For HfTi3Si4 (Pmmm), we look for the biaxial strain in the (010) plane that gives a strain normal to the plane of 1.445 % within 0.200 %, using PET-MAD-S 1.6 calculations in UPET. We restrict the calculations to the settings -1, -0.5, +0.5 and +1 %, since the setup admits no others.

We begin with a run at +1 %. It gives -1.621 %. So far the value is too low. We know that a crystal that is stretched in a plane usually gets thinner across it. The next run therefore uses -0.5 % and returns 0.752 %. A linear estimate from the last two runs places the target near -0.94 %. We run at -1 %, the closest setting available, and obtain 1.434 %. The result meets the target of 1.445 % within the tolerance, so the search stops here.